**Finding the pressure that gives MnS (rock salt) a chosen product of resistivity and mean free path**

The question now is at which pressure the product of resistivity and mean free path of MnS (rock salt) reaches 9.207 ×10⁻¹⁶ Ω m², to within 0.200 ×10⁻¹⁶ Ω m². I answer it with PBE calculations in VASP. For this question I work with the settings 0, 3, 6 and 12 GPa only, because those are the ones at which a run can be done.

At 12 GPa I obtain 6.558 ×10⁻¹⁶ Ω m².

My first run used a setting at one end of the range, and the value came out too low. That leaves settings on one side only, so I try 6 GPa next, which gives 8.295 ×10⁻¹⁶ Ω m².

Drawing a straight line through the last two results, I expect the target near 2.8 GPa. I take the closest available setting, 3 GPa, and get 9.131 ×10⁻¹⁶ Ω m².

The result lies within the tolerance of the target, so I am done after three runs.